This entry records a search among 13 crystals of space group I-4 for a volume per atom of 15.06 Å³, within 0.80 Å³. I run MS2 in GPAW for one candidate at a time. Each candidate is listed with its mean atomic mass, known beforehand.

<table>
<tr><th>candidate</th><th>mean atomic mass (u)</th></tr>
<tr><td>AlGaAg2Te4</td><td>102.9</td></tr>
<tr><td>ZnSO4</td><td>26.9</td></tr>
<tr><td>Ga2CdTe4</td><td>108.9</td></tr>
<tr><td>Al4SeC2S</td><td>30.4</td></tr>
<tr><td>AlGaAg2Se4</td><td>78.5</td></tr>
<tr><td>AlGaAg2S4</td><td>55.1</td></tr>
<tr><td>Al2CdTe4</td><td>96.7</td></tr>
<tr><td>MgSO4</td><td>20.1</td></tr>
<tr><td>In4SeC2S</td><td>74.3</td></tr>
<tr><td>BeSO4</td><td>17.5</td></tr>
<tr><td>AlGaCdTe4</td><td>102.8</td></tr>
<tr><td>BAsO4</td><td>25.0</td></tr>
<tr><td>GeSnSe4</td><td>84.5</td></tr>
</table>

In earlier results for crystals of space group I-4, the mean atomic mass and the volume per atom mostly rise together, with a higher mean atomic mass usually meaning a larger volume per atom. This guides my choice.

The first candidate is AlGaCdTe4, and its volume per atom comes out as 32.22 Å³.

Too high, so I move to a lower mean atomic mass and pick ZnSO4 (26.9 u). The result is 14.92 Å³.

So this is the one, found after two runs.